Status of the search among films with (11-20) faces for a wanted ionisation energy

I have 12 films with (11-20) faces to choose from, and I want one with an ionisation energy of 5.839 eV within 0.050 eV. I compute the ionisation energy for one candidate at a time, with LAK in VASP. All structures were relaxed beforehand with r2SCAN, and I kept them fixed for the calculations reported here. I start from earlier calculations, which give the band gap for every candidate:

| candidate | crystal structure | film | band gap (eV) |
|---|---|---|---|
| GaIn4As5(11-20) | R3m | 8.5 Å | 1.381 |
| Al3GaInP5(11-20) | R3m | 5.9 Å | 1.003 |
| Al2GaIn2P5(11-20) | R3m | 8.0 Å | 1.976 |
| KBiS2(11-20) | R-3m | 10.2 Å | 1.561 |
| Al2AsP(11-20) | R3m | 7.9 Å | 1.903 |
| AlIn2Sb3(11-20) | P3m1 | 9.1 Å | 1.123 |
| Cs3BrCl2(11-20) | P-3m1 | 9.9 Å | 4.428 |
| CdS(11-20) | wurtzite | 6.2 Å | 2.557 |
| AlSb(11-20) | wurtzite | 4.4 Å | 1.815 |
| MgHg2S3(11-20) | P3m1 | 8.2 Å | 1.829 |
| Al2GaAs2P(11-20) | P3m1 | 7.9 Å | 1.738 |
| Ge2SnTe2Se(11-20) | P3m1 | 6.3 Å | 0.839 |

Earlier results for films with (11-20) faces indicate that the ionisation energy tends to be higher when the band gap is larger, so I chose candidates with this in mind.

First I calculated AlIn2Sb3(11-20), and the ionisation energy is 4.848 eV.

The value is below the target. I therefore chose CdS(11-20), with its larger band gap of 2.557 eV, and got 6.420 eV.

From a linear estimate over the last two runs, the band gap should be about 2.027 eV. The closest remaining candidate is Al2GaIn2P5(11-20) at 1.976 eV, which gives 5.863 eV.

This crystal is the one that matches the target of 5.839 eV, so the search is complete.